### Finding the strain along [010] under uniaxial stress that gives In7Au4Sb (Amm2) a target volume per atom

This work finds, by PET-OMAD-S calculations with UPET, the strain along [010] under uniaxial stress for which the volume per atom of In7Au4Sb (Amm2) equals 23.74 Å³ to within 0.01 Å³. The accessible settings are limited to -3, -1.5, 0, +1.5 and +3 %.

We start at -1.5 % and obtain 23.53 Å³.

The value so far is too low. Since stretching a crystal usually gives it more volume, the next run uses +1.5 % and gives 23.65 Å³.

A straight line through the last two runs reaches the target near +3.8 %. The nearest available setting, +3 %, gives 23.74 Å³.

This lies within the tolerance of the target, so the search ends after three runs.